For BaSrZr2S6 (P-6m2) I looked for the pressure that gives a volume per atom of 22.9 Å³, accepting a deviation of up to 0.1 Å³. The calculations were done with PBEsol in GPAW 26.7.0. For this check, calculations are possible at 0, 0.5, 1 and 2 GPa only, and I cannot add intermediate settings.

Starting point: 0 GPa, with a result of 23.9 Å³.

It is known that pressure lowers the volume per atom. The value I have is too high, so I stepped to 0.5 GPa on the appropriate side and obtained 23.6 Å³.

A linear estimate from the last two points puts the target near 1.67 GPa. I ran the closest setting, 2 GPa, and got 23.0 Å³.

The result is within tolerance of the target, so no further runs are needed. Total: three runs.